## In4TeSe2S (R3m): finding the biaxial strain in the (0001) plane that gives a chosen volume per atom

Which biaxial strain in the (0001) plane brings the volume per atom of In4TeSe2S (R3m) to 28.978 Å³, within 0.040 Å³? Calculations with PBE+D3(BJ), carried out in VASP 6.6.1, settle this. Calculations can be run only at the settings -2.25, -1.5, -0.75 and 0 %.

We begin at −0.75 %. The result is 29.558 Å³.

The value so far is too high. It is known that stretching a crystal usually gives it more volume. The next setting is therefore −2.25 %, on the side this points to. It gives 28.986 Å³.

The result falls within the tolerance around the target. The search is complete after two runs.